At which biaxial strain in the (001) plane does Al5GaAs6 (Pmm2) attain an in-plane stress of 3.1 GPa, within 0.3 GPa? PET-OMat-S+D3(BJ) calculations in UPET address this. Within this study, simulations are restricted to -3, -1.5, +1.5 and +3 %.

The first run, at -1.5 %, gives -1.7 GPa. At this stage the result is too low. It is known that more stretching needs more tensile stress. The search therefore moves to +1.5 %, which yields 1.5 GPa. Linear estimation from the last two points suggests about +3.0 %, so +3 % is run next, yielding 3.0 GPa. This lies within the tolerance of the target, so the search ends after three runs.